# Finding the strain along [111] under uniaxial stress that gives GaP (zinc blende) the wanted mean nearest-neighbour distance

For GaP (zinc blende), the strain along [111] under uniaxial stress is varied until the mean nearest-neighbour distance is 2.3881 Å within 0.0007 Å. Each run is a PET-OMat-S calculation in UPET 0.3.1. Runs are possible only at -0.75, 0, +0.75 and +1.5 %.

Run one is at 0 % and gives 2.3843 Å. Stretching a crystal usually moves its atoms apart. With the current value too low, that points to +1.5 %, which gives 2.3877 Å. Target reached within the tolerance after two runs, so no further runs are needed.